Nitrogen-doped crystals: screening by substitution energy

Which of 8 nitrogen-doped crystals has a substitution energy of 4.3 eV, within 0.2 eV? The substitution energy is calculated with MACE-MPA-0 in MACE, one candidate at a time. The following values of change in volume per atom come from earlier calculations on the candidates.

```
candidate   crystal structure                     defect  change in volume (%)
LuScSi2O7                  C2  N-doped, cell of 33 atoms                 0.571
NaLaZr2O6                Imm2  N-doped, cell of 30 atoms                 0.325
Sr2HfTiO6                I4/m  N-doped, cell of 40 atoms                 0.456
Sr3Hf2TaO9             P4/mmm  N-doped, cell of 30 atoms                 0.530
TiNbInC                 P-6m2  N-doped, cell of 32 atoms                -0.595
TiO2                 P4_2/mnm  N-doped, cell of 24 atoms                 1.333
HfTi3O8                    Cm  N-doped, cell of 36 atoms                -0.060
ZrNb3C4                  R-3m  N-doped, cell of 32 atoms                -0.221
```

Earlier results for nitrogen-doped crystals show that those with a larger change in volume per atom mostly have a higher substitution energy. This trend guides the choice of candidates, and it applies only to nitrogen-doped crystals. The search begins with N-doped ZrNb3C4, whose substitution energy comes out at -1.1 eV. The next candidate, N-doped TiO2, has a larger change in volume per atom of 1.333 % and gives 4.2 eV. This matches the target of 4.3 eV within the tolerance, so the crystal is the one looked for.